# Finding the strain along [111] under uniaxial stress that gives Li2O (antifluorite) its target band gap

The question for Li2O (antifluorite) is at which strain along [111] under uniaxial stress its band gap reaches 7.250 eV, within 0.007 eV. We answer it with G0W0@PBE calculations in VASP 6.6.1. The crystal structures had been relaxed beforehand with PBEsol. The choice is restricted to the settings we can actually run, which are 0, +1.5, +3 and +4.5 %.

Starting point: 0 %, which gives 7.335 eV. Run one was already at the end of the range, and the value was too high. That leaves one direction to go, so the next run used +1.5 %. Result: 7.287 eV. A linear estimate from the last two points puts the target near +2.7 %, so we run the closest setting, +3 %, and get 7.247 eV. Good enough: it is inside the tolerance band around 7.250 eV, so no further runs are needed.